There are 14 crystals that contain indium. We need one with an effective hole mass of 0.54 mₑ within 0.02 mₑ. Each candidate is run separately with PBEsol in Quantum ESPRESSO 7.5. Minimum direct gap for each candidate, known from earlier calculations:

| candidate | structure | minimum direct gap (eV) |
|---|---|---|
| Al2GaInN4 | R3m | 1.016 |
| Ga3InP4 | P-4m2 | 1.278 |
| YSc2InN4 | P2/m | 0.709 |
| Sc5InN6 | P2/m | 0.455 |
| Al3In2As4P | Imm2 | 0.980 |
| Sc4InN5 | I4/m | 1.449 |
| AlGa2InP4 | P-4m2 | 1.350 |
| Al3InAs4 | Pm | 1.122 |
| SrIn2Se4 | Cccm | 1.751 |
| AlGa6InN8 | Cm | 1.529 |
| YSc2InN4 | I-4m2 | 0.687 |
| Al3Ga3InSb7 | Cm | 0.437 |
| ScInN2 | Cmmm | 1.204 |
| Cs2LiInCl6 | R-3m | 3.337 |

Earlier results for crystals that contain indium show that a larger minimum direct gap mostly goes with a larger effective hole mass. This guides the choice.

ScInN2 is calculated first and gives 0.47 mₑ.

The result is below target. We move to a larger minimum direct gap and pick AlGa2InP4 (1.350 eV). Result: 0.23 mₑ.

For AlGa2InP4 the result moved away from the target. The minimum direct gap is a rough guide only. We continue. To raise the result, SrIn2Se4 is chosen for its larger minimum direct gap of 1.751 eV. It gives 0.62 mₑ.

The last two results, on a straight line, point to a minimum direct gap of about 1.669 eV. AlGa6InN8 (1.529 eV) is nearest and gives 0.53 mₑ.

The target was 0.54 mₑ. This crystal meets it, so the search stops.